### A target band gap among crystals of space group F-43m that contain oxygen

Among 14 crystals of space group F-43m that contain oxygen, we look for one whose band gap is 3.2 eV, to within 0.1 eV. Each candidate is calculated in turn with HSE06@PBE, using GPAW. A word on the structures: they were relaxed with r2SCAN before the calculations reported here. The table below gives the mean atomic mass of each candidate, which is known beforehand.

\begin{tabular}{lr}
\hline
candidate & mean atomic mass (u) \\
\hline
LaAgPbTeO6 & 67.8 \\
SrCaHfPbO6 & 60.9 \\
SnSiO4 & 35.1 \\
BeWO4 & 42.8 \\
BaNaHfNbO6 & 52.8 \\
KSrZrNbO6 & 40.7 \\
MgZnIn4O8 & 48.4 \\
MgZnGa4O8 & 35.5 \\
BeMoO4 & 28.2 \\
BaNaHfBiO6 & 64.4 \\
BaSrCaMoO6 & 45.7 \\
CsClO4 & 38.7 \\
Na4WMoO8 & 35.7 \\
NaSrHfNbO6 & 47.8 \\
\hline
\end{tabular}

The choice is guided by what earlier results show for crystals of space group F-43m that contain oxygen: a higher mean atomic mass usually comes with a smaller band gap.

Starting with MgZnGa4O8, we find a band gap of 4.6 eV.

The result lies above the target. We therefore turn to a crystal with a higher mean atomic mass, namely NaSrHfNbO6 (47.8 u), and obtain 4.4 eV.

To bring the value down, we move to a higher mean atomic mass and take SrCaHfPbO6, at 60.9 u. The calculation gives 4.3 eV.

This is too high, so the next candidate should have a higher mean atomic mass: LaAgPbTeO6, with a mean atomic mass of 67.8 u. It gives 2.6 eV.

A straight line through the last two points meets the target at a mean atomic mass of about 65.4 u. The nearest candidate left, BaNaHfBiO6 with 64.4 u, gives 3.2 eV.

Its result lies within the tolerance of the target, so this is the crystal sought, found after five runs.